**Adjusting shear strain between [0001] and [11-20] to reach a target mean nearest-neighbour distance in Ge2Sn4Te3Se3 (P3m1)**

The aim is to find the shear strain between [0001] and [11-20] at which the mean nearest-neighbour distance of Ge2Sn4Te3Se3 (P3m1) reaches 2.875 Å, within 0.004 Å, using PBEsol calculations in GPAW. The available settings are 0, +2.25, +4.5 and +6.75 %, and runs at settings in between are not possible.

A first run at +4.5 % comes out at 2.850 Å. Next comes +2.25 %, because the value is too low and one run alone does not tell which way to go. This gives 2.874 Å. Being within the tolerance, this result concludes the search.